The aim is to find, among 9 single layers, one whose ionisation energy comes to 5.298 eV, within 0.090 eV. I ran PBE in VASP 6.6.1 for one candidate at a time. Here are the candidates with their band gap, as found in earlier calculations:

| candidate | band gap (eV) |
|---|---|
| ZrMo2O8 | 3.224 |
| As | 0.809 |
| ZrHf3S8 | 1.244 |
| Ga6Te2SeS3 | 1.675 |
| MoO2 | 0.913 |
| Bi2Sb2Te3SeS2 | 0.639 |
| CuInS2 | 1.131 |
| Bi2S2O | 1.016 |
| H3BrO | 5.229 |

For single layers, the earlier data suggest a pattern: the band gap and the ionisation energy mostly rise together. So when I needed a higher ionisation energy, I looked at candidates with a larger band gap.

I calculated Bi2S2O first. The result was 5.172 eV.

Too low. I picked ZrHf3S8 next, with a larger band gap of 1.244 eV, and obtained 6.419 eV.

To bring the value down, I turned to a crystal with a smaller band gap. That was CuInS2, at 1.131 eV, which gave 5.664 eV.

The search ended with no crystal found. From the rule I followed and the values collected so far, I expected the band gap of the wanted crystal to fall between 1.016 eV and 1.131 eV. No candidate left untried has a band gap in that interval. Of the crystals I did compute, Bi2S2O came closest, with 5.172 eV.